Among 11 crystals of space group Imm2 that contain nitrogen, I looked for one with a band gap of 2.72 eV within 0.10 eV, calculating the band gap with PBE in GPAW for one candidate at a time. All calculations start from structures that I relaxed previously with PBEsol. The candidates and their known mean atomic masses are shown in the table below.

<table>
<tr><th>candidate</th><th>mean atomic mass (u)</th></tr>
<tr><td>In3AsPN</td><td>77.39</td></tr>
<tr><td>Ga2InSbN2</td><td>67.34</td></tr>
<tr><td>Ge2N2O</td><td>37.85</td></tr>
<tr><td>Al2Ga3N5</td><td>33.32</td></tr>
<tr><td>YScAlN3</td><td>33.81</td></tr>
<tr><td>In3AsN2</td><td>74.57</td></tr>
<tr><td>CaSi6N8</td><td>21.38</td></tr>
<tr><td>AlGa2P2N</td><td>40.40</td></tr>
<tr><td>YScInN3</td><td>48.45</td></tr>
<tr><td>Ga3Fe3N4Cl4</td><td>41.04</td></tr>
<tr><td>ZrHf2Ti2N5</td><td>61.40</td></tr>
</table>

I chose candidates using a trend seen in earlier results for crystals of space group Imm2 that contain nitrogen: those with a higher mean atomic mass mostly have a smaller band gap.

My first calculation was for Ga2InSbN2, giving 0.00 eV. The value falls short of the target. I therefore chose a candidate with a lower mean atomic mass, namely Al2Ga3N5 (33.32 u), and obtained 2.69 eV. The crystal thus meets the criterion, and the search was complete after two runs.